The task is to bring the density of Ni3W2Si (P6_3/mmc) to 12.96 g/cm³, within 0.01 g/cm³, by changing the strain along [0001] under uniaxial stress. Each run is a PBE calculation in the unnamed code. We can only run the calculation at -1.5, -1, -0.5 and 0 %. No other settings are available.

We start at 0 %. The result is 12.88 g/cm³. So far the result is too low. Because stretching a crystal usually lowers its density, the next setting is -1 %. It gives 12.94 g/cm³. The linear estimate from the last two runs is about -1.33 %. The closest setting we can use is -1.5 %. There the result is 12.96 g/cm³. The result lies within the tolerance of the target value. We stop.